### Determination of the thickness of a film with (100) faces at which CdHgS2 (Pna2_1) attains a specified mean nearest-neighbour distance

For CdHgS2 (Pna2_1), the thickness of a film with (100) faces is to be found at which the mean nearest-neighbour distance equals 2.4676 Å within 0.0020 Å. Runs are made with r2SCAN in the unnamed plane-wave code. The available settings are restricted to 3.6, 7.2, 10.8 and 14.3 Å.

Starting at 14.3 Å, the calculation yields 2.4988 Å.
The first run was made at an extreme of the available settings, and the value obtained was too high. Only the settings on one side therefore remain, and 10.8 Å is taken next. It gives 2.4838 Å.
The result moved toward the target without reaching it. Continuing to 7.2 Å gives 2.4667 Å.
With this result inside the tolerance, the search is complete after three runs.